Which of 8 crystals of space group Pmc2_1 that contain oxygen has a band gap of 1.7 eV, within 0.1 eV? We calculate the band gap with PBEsol in SIESTA 5.4.2, one candidate at a time. The volume per atom of each candidate is known from earlier calculations and is listed in the table below.

| candidate | volume per atom (Å³) |
|---|---|
| ZnCdWO4 | 11.48 |
| InHgSnO4 | 13.85 |
| ZnCdGeO4 | 10.72 |
| InAgSnO4 | 13.18 |
| MgZn3O4 | 11.83 |
| ZnCdSiO4 | 9.99 |
| LiInSnO4 | 11.96 |
| ZnCdSnO4 | 11.86 |

Earlier results for crystals of space group Pmc2_1 that contain oxygen show that those with a larger volume per atom mostly have a smaller band gap, and we use this to guide the choice.

The first candidate is ZnCdSnO4, and its band gap comes out as 0.6 eV.

The result lies below the target, so we pick ZnCdSiO4, whose volume per atom of 9.99 Å³ is smaller. Its result is 1.6 eV.

That is within the tolerance, so the search ends with this crystal.